We look for the pressure that gives SrF2 (fluorite) a minimum direct gap of 6.984 eV, within 0.030 eV. Each run is a PBE calculation in VASP. Runs were possible at a fixed set of settings only. These were 0, 2, 4, 6 and 8 GPa.

The first run is at 0 GPa. It gives 6.848 eV. The search began at an extreme setting. The result came out too low. Only settings on one side can raise it, so 2 GPa is next. The new value is 7.000 eV. That is within the tolerance, and the search ends.